This memo sets out a search for the biaxial strain in the (0001) plane giving TiSiC2 (P3m1) a density of 3.420 g/cm³ within 0.006 g/cm³, using MACE-MPA-0 calculations in MACE 0.3.16. Calculations can only be run at the following settings: -1, 0, +1 and +2 %.

The first run, at 0 %, gives 3.506 g/cm³. The result stands too high, and stretching a crystal usually lowers its density. On that basis +2 % is chosen next and gives 3.423 g/cm³. That lies within tolerance, and no further runs are needed.